## A crystal with a target minimum direct gap from a set of crystals that contain tin

Target: a minimum direct gap of 5.8 eV, within 0.1 eV, among 9 crystals that contain tin. Each candidate is calculated in turn with PBEsol0 in VASP. The calculations use structures relaxed with PBE.

Each candidate's mean atomic mass is already available, as listed below.

| candidate | mean atomic mass (u) |
|---|---|
| SnSiO4 (P2) | 35.1 |
| Ti2SnO6 (C222) | 34.5 |
| Li2WSnO6 (R3) | 41.2 |
| Ba2TiSnO6 (Amm2) | 53.7 |
| BaSnO3 (cubic perovskite) | 60.8 |
| CaSnO3 (cubic perovskite) | 41.4 |
| SnO2 (rutile) | 50.2 |
| Sr2TiSnO6 (I4/m) | 43.8 |
| Si2SnCO8 (C2) | 26.2 |

Among crystals that contain tin, a higher mean atomic mass has mostly gone with a smaller minimum direct gap in earlier results. The search uses this as a guide.

1. Ba2TiSnO6 comes first and gives 4.5 eV.
2. To raise the result, Li2WSnO6 is chosen for its lower mean atomic mass of 41.2 u. It gives 4.9 eV.
3. The value is below the target. A candidate with a lower mean atomic mass, Ti2SnO6 at 34.5 u, gives 5.8 eV.

This crystal satisfies the target within tolerance and is the one sought.